Exercise: the pressure that gives InAlSb2 (P-4m2) a chosen minimum optical phonon frequency

Find the pressure at which InAlSb2 (P-4m2) has a minimum optical phonon frequency of 46 cm⁻¹, within 1 cm⁻¹. The runs use MACE-MPA-0+D3(BJ) in MACE 0.3.16. The search is restricted to 0, 2, 4 and 8 GPa, since no other settings can be run.

Run 1, at 0 GPa, gives 50 cm⁻¹. An end setting was used first and its value is too high. Only one side is left to search, and 4 GPa comes next, with 40 cm⁻¹. Drawing a straight line through the last two points puts the target near 1.6 GPa. We run the nearest setting, 2 GPa, and get 46 cm⁻¹. This lies within the tolerance, so the search ends after three runs.